### Searching crystals that contain gallium for a target minimum direct gap

Among 12 crystals that contain gallium, we want the one whose minimum direct gap lies within 0.100 eV of 0.409 eV. We calculate the minimum direct gap for one candidate at a time with PBE+D3, using SIESTA 5.4.2. Keep in mind that the geometries come from an earlier relaxation with PBE. The candidates and their known mean atomic mass are listed below.

\begin{tabular}{lr}
\hline
candidate & mean atomic mass (u) \\
\hline
RbGa3 (I-4m2) & 74 \\
Na2LiGaAs2 (Cmce) & 45 \\
Al2Ga3InN6 (P-4m2) & 38 \\
AlGaIn2Se6 (Cm) & 80 \\
Al3GaIn2N6 (Cm) & 39 \\
BaLiGaF6 (P-31c) & 36 \\
LuAl2GaO6 (R3) & 39 \\
Ga10SbAsP8 (Pm) & 57 \\
AlGaIn2O6 (R3) & 42 \\
Al2GaP3 (I-4m2) & 36 \\
GaIn2P3 (I-4m2) & 65 \\
Ga4As3P (Amm2) & 67 \\
\hline
\end{tabular}

Among crystals that contain gallium, a higher mean atomic mass has mostly gone with a smaller minimum direct gap in earlier results, and this guides which candidate to try next.

Run 1: Na2LiGaAs2, giving 0.667 eV.

To bring the value down toward the target, we try a higher mean atomic mass. Ga10SbAsP8, at 57 u, gives 0.399 eV.

That result is within the tolerance, so this crystal is the one sought.